Finding a crystal with a given density of states near the Fermi level among crystals that contain gallium

Calculations with r2SCAN+D3(BJ), run in VASP, are used here to find which of 12 crystals that contain gallium has a density of states near the Fermi level of 0.255 states/eV per atom, within a tolerance of 0.010 states/eV per atom, testing one candidate at a time. The starting point is the volume per atom of each candidate, which earlier calculations have already supplied:

```
candidate    structure  volume per atom (Å³)
GaInTe2         P4/mmm                27.378
HfZnGa2O6        P-6m2                11.455
GaBSbN           P-6m2                18.922
GaTe         NiAs type                24.966
GaSe            I4/mmm                20.056
GaB3P2N2            Cm                12.177
GaSe       zinc blende                27.956
GaSe         rock salt                20.041
GaAgSeS            R3m                20.259
Ga2CuSiO6        P-6m2                10.391
ZnGa2GeO6        P-6m2                10.680
Ga2TeSe2          R-3m                23.479
```

Earlier results for crystals that contain gallium show that those with a larger volume per atom mostly have a higher density of states near the Fermi level as well. This trend guides the choice among the candidates.

1. First in line is ZnGa2GeO6, with a result of 0.064 states/eV per atom.
2. To bring the value up toward the target, we take GaBSbN, with a larger volume per atom of 18.922 Å³. Its result is 0.056 states/eV per atom.
3. Contrary to what the volume per atom suggested, GaBSbN takes the result further from the target. The rule of thumb has its limits, and we carry on. To bring the value up toward the target, we take GaTe, with a larger volume per atom of 24.966 Å³. Its result is 0.246 states/eV per atom.

This is close enough to the target of 0.255 states/eV per atom, so this crystal is the one the search was looking for, found after three runs.